Using WC in Elk 10.4.9, we calculate the band gap of candidates from a set of 16 crystals that contain phosphorus, one at a time, until one lies within 0.06 eV of 0.84 eV. Structure relaxation was done beforehand, using PBEsol.

The table below lists the mean atomic mass of each candidate, which is already known.

```
candidate	structure	mean atomic mass (u)
AlIn2SbP2	Imm2	73.39
Al2AsP	R3m	39.96
ZnSiAsP	I2_12_12_1	49.84
MoAsP	Cm	67.28
Al4SbAsP2	Pmm2	45.82
GaP	wurtzite	50.35
AlInP2	P3m1	50.94
GaP	zinc blende	50.35
Li3P	P6_3/mmc	12.95
Al2GaP3	P3m1	36.10
W3PN2	R32	101.75
Al2AsP	P3m1	39.96
WP	WC type	107.41
InBSbP	R3m	69.59
GaInP2	P-4m2	61.62
LiZnP	half-Heusler	34.43
```

Among crystals that contain phosphorus, a higher mean atomic mass mostly goes with a smaller band gap, according to earlier results. That helps us decide which candidate to try.

The first candidate is ZnSiAsP, and its band gap comes out as 1.02 eV.

Since the result is too high, the next candidate should have a higher mean atomic mass. We take GaInP2 (61.62 u) and get 0.86 eV.

That matches the target within the tolerance, and the search ends with this crystal.